Our question is at what pressure the lattice parameter c of SrCaSn2O6 (P4/mmm) reaches 8.013 Å, allowing a tolerance of 0.009 Å. To answer it, we run calculations with rigid-ion Morse in LAMMPS. Only 0, 1.5, 3 and 6 GPa are available as settings for the runs, and any answer must be chosen from among them.

We begin with a first run at 0 GPa, which gives 8.083 Å.
Since the result so far is too high and since pressure usually shortens the lattice parameters, the sensible next step is 1.5 GPa. Running it gives 8.058 Å.
The last two runs define a straight line that crosses the target at around 4.2 GPa. At 3 GPa, the closest setting to that, the result is 8.034 Å.
We moved the right way, but the target has not been reached yet. The next run, further on at 6 GPa, gives 7.989 Å.
The search stops at this point because the target 8.013 Å falls between the results of the neighbouring settings 3 GPa and 6 GPa, and both lie outside the tolerance. The closer one is 3 GPa, giving 8.034 Å. Interpolating along a straight line between the two results places the target at about 4.4 GPa.

Before moving on, let us collect the runs we have just described in one table, keeping the order in which they were done.

\begin{tabular}{lr}
\hline
pressure (GPa) & c (Å) \\
\hline
0 & 8.083 \\
1.5 & 8.058 \\
3 & 8.034 \\
6 & 7.989 \\
\hline
\end{tabular}